### Mean nearest-neighbour distance of YSc4InN6 (Cm) as a function of shear strain between [010] and [001]

At which shear strain between [010] and [001] does the mean nearest-neighbour distance of YSc4InN6 (Cm) reach 2.2408 Å, within 0.0010 Å? We answer this with r2SCAN calculations in the unnamed code. The accessible settings are restricted to 0, +1.2, +2.4 and +3.6 %.

Starting at 0 % gives 2.2527 Å. An end setting was tried first, and its result exceeded the target. Settings on one side are left, so +2.4 % is run next, yielding 2.2434 Å. A straight line through the last two runs reaches the target at about +3.1 %. The nearest available setting, +3.6 %, gives 2.2385 Å. No setting meets the target of 2.2408 Å. It lies between the results for the neighbours +2.4 % and +3.6 %, both outside tolerance. +3.6 % comes closest, at 2.2385 Å, and a straight line between the two gives about +3.0 %.